## Mean nearest-neighbour distance of Ag8Au (I4/mmm) as a function of thickness of a film with (100) faces

At which thickness of a film with (100) faces does the mean nearest-neighbour distance of Ag8Au (I4/mmm) reach 2.795 Å, within 0.002 Å? Calculations with PBEsol in the unnamed code answer this. The available settings are limited to 4.3, 8.6, 12.9 and 17.2 Å.

The first run, at 4.3 Å, gives 2.779 Å. An end-of-range setting was used first. Its value was too low, and only one direction was left open. The next run, at 8.6 Å, gave 2.796 Å. This meets the target of 2.795 Å within the tolerance, and the search stops after two runs.